Search over biaxial strain in the (100) plane for a wanted volume per atom of IrRuO4 (Cmmm)

At which biaxial strain in the (100) plane would the volume per atom of IrRuO4 (Cmmm) come to 10.49 Å³, within 0.02 Å³? This was determined by r2SCAN calculations in VASP. The workflow allowed runs at -2.25, -1.5, -0.75 and 0 % and at no other settings.

At 0 %, the first run gave 10.59 Å³. The current value was too high, and stretching a crystal usually gives it more volume. Accordingly, -1.5 % was chosen as the next setting. Its run gave 10.37 Å³. A straight line through the last two runs reached the target at about -0.68 %. The nearest setting available was -0.75 %, which gave 10.48 Å³. With the result within the tolerance around the target of 10.49 Å³, the search was complete after three runs.